### Finding the strain along [001] under uniaxial stress that gives HfO2 (P4_2/nmc) a target volume per atom

This workflow looks for the strain along [001] under uniaxial stress that brings the volume per atom of HfO2 (P4_2/nmc) to 11.263 Å³, with a tolerance of 0.020 Å³. The calculations use MACE-MPA-0 in MACE. No run can be made at settings other than 0, +1.5, +3 and +4.5 %.

At +3 %, the first calculation gives 11.542 Å³. A result that is too high can be corrected with a known relation, namely that stretching a crystal usually gives it more volume. Following it, the search continues at +1.5 %, which gives 11.397 Å³.

From the last two runs, a linear estimate puts the target at about +0.1 %. The run is made at 0 %, the nearest available setting, and gives 11.251 Å³. That is close enough to the target of 11.263 Å³, and the search stops after three runs.

Each run mentioned above is summarised in the table that follows, in the order it was made.

```
strain (%)  volume per atom (Å³)
3                         11.542
1.5                       11.397
0                         11.251
```